# Finding the share of S replaced by O at which Zn2AlAgS4 (I-42m) reaches a chosen formation energy

To see at which share of S replaced by O Zn2AlAgS4 (I-42m) attains a formation energy of -1.410 eV/atom, within 0.050 eV/atom, we run a sequence of calculations with r2SCAN in the unnamed code. The calculations are limited to a fixed set of settings, namely 0, 25, 50, 75 and 100 %, and no values in between are available.

At 25 %, the starting point, the result is -1.130 eV/atom. The result lies above the target, and one run alone does not tell us the direction. At 50 % we get -1.320 eV/atom.

Since the change went the right way but not far enough, the next run is at 100 %. It gives -1.817 eV/atom. The target lies between the results at 50 % and 100 %, so we try 75 %, which lies between them. It gives -1.568 eV/atom. Between the neighbouring settings 50 % and 75 % the result passes the target of -1.410 eV/atom, yet neither run falls within the tolerance. The best we have is 50 %, which gives -1.320 eV/atom. If we interpolate linearly, the target corresponds to about 59 %.